Search among 13 crystals of space group P-31m that contain oxygen for an elastic constant C33 of 82.3 GPa, tolerance 7.0 GPa. Each candidate run separately with PBEsol in VASP 6.6.1.

Known from earlier runs: the volume per atom of each candidate. See the table.

| candidate | volume per atom (Å³) |
|---|---|
| PbAs2O6 | 12.78 |
| CaSb2O6 | 13.43 |
| Tl2MoO6 | 12.77 |
| SrBi2O6 | 16.02 |
| In2MoO6 | 11.82 |
| CdP2O6 | 9.76 |
| SrSb2O6 | 14.56 |
| BaW2O6 | 15.28 |
| CdAs2O6 | 11.20 |
| PdAs2O6 | 10.53 |
| NiSb2O6 | 11.32 |
| SrPd2O6 | 13.66 |
| NiP2O6 | 8.43 |

Among crystals of space group P-31m that contain oxygen, earlier results link a larger volume per atom to a lower elastic constant C33 in most cases. The choice follows this.

First calculation, SrSb2O6: 102.8 GPa. The value is too high. With a larger volume per atom of 15.28 Å³, BaW2O6 is next and gives 82.1 GPa. This is the crystal we were looking for. The search ends.